This section searches 11 crystals of space group P2/m that contain nitrogen for a lattice parameter b of 2.9126 Å, with a tolerance of 0.0200 Å. Each candidate is calculated in turn with WC using SIESTA. For all candidates, the mean atomic mass is already available, as listed below.

\begin{tabular}{lr}
\hline
candidate & mean atomic mass (u) \\
\hline
ZrMo3N4 & 54.39 \\
ScGaInBN4 & 37.04 \\
ZrNb2MoN4 & 53.63 \\
HfNb2MoN4 & 64.53 \\
YSc2InN4 & 43.71 \\
HfNb7N8 & 58.81 \\
ZrNb7N8 & 53.35 \\
NbMo3N4 & 54.60 \\
TiNb7N8 & 50.64 \\
YScGaInN4 & 46.80 \\
HfMo3N4 & 65.30 \\
\hline
\end{tabular}

For crystals of space group P2/m that contain nitrogen, earlier results indicate that the mean atomic mass and the lattice parameter b mostly move in opposite directions: a higher mean atomic mass tends to accompany a smaller value of lattice parameter b. The choice of candidates follows this. The search starts with YSc2InN4, whose lattice parameter b comes out as 3.2852 Å. Too high a value calls for a higher mean atomic mass, so HfNb7N8 (58.81 u) follows. It gives 3.1124 Å. To bring the value down, the next candidate is HfMo3N4, with a higher mean atomic mass of 65.30 u. Its result is 2.9047 Å. This is the crystal that was looked for, and the search ends.